Which of 11 crystals of four elements has an effective hole mass of 0.45 mₑ, within 0.08 mₑ? Candidates were calculated one after another with LDA in SIESTA 5.4.2.

For each candidate, the table below lists the band gap from earlier calculations.

| candidate | band gap (eV) |
|---|---|
| AlGaSbP (Pm) | 0.387 |
| Sn4TeSeS2 (Pm) | 0.391 |
| Sn2Pb2Se3S (Pm) | 0.567 |
| MgCdSn2O6 (R3) | 1.648 |
| Al3Ga3WO12 (R3) | 3.014 |
| RbMgBO3 (P6_3/mmc) | 4.260 |
| MgZn2CdS4 (P3m1) | 1.795 |
| Al2Ga2SbP3 (Pm) | 0.564 |
| ScSb3Te5S (R3m) | 0.334 |
| W3MoSe2S6 (Imm2) | 0.741 |
| ZnHgPI (Pmm2) | 1.296 |

Among crystals of four elements, a larger band gap has mostly gone with a larger effective hole mass in earlier results. The search was guided by this relation.

With Al3Ga3WO12 as the first candidate, the effective hole mass is 2.13 mₑ. Being too high, the value calls for a smaller band gap. For ScSb3Te5S, with 0.334 eV, the result is 0.14 mₑ. From the last two results, a straight line meets the target at a band gap of roughly 0.751 eV. Among those left, W3MoSe2S6 is nearest with 0.741 eV, and its result is 0.71 mₑ. Following the linear estimate of about 0.555 eV for the band gap, the next candidate was Al2Ga2SbP3 (0.564 eV), which yields 0.21 mₑ. With the value below the target, we turned to Sn2Pb2Se3S, whose band gap is larger at 0.567 eV, giving 0.30 mₑ. With the results in hand and the search rule applied, the wanted crystal is expected to have a band gap between 0.567 eV and 0.741 eV. Among the candidates not yet tried, none lies in that range, and the search therefore ends here. The closest value was found for Sn2Pb2Se3S, namely 0.30 mₑ.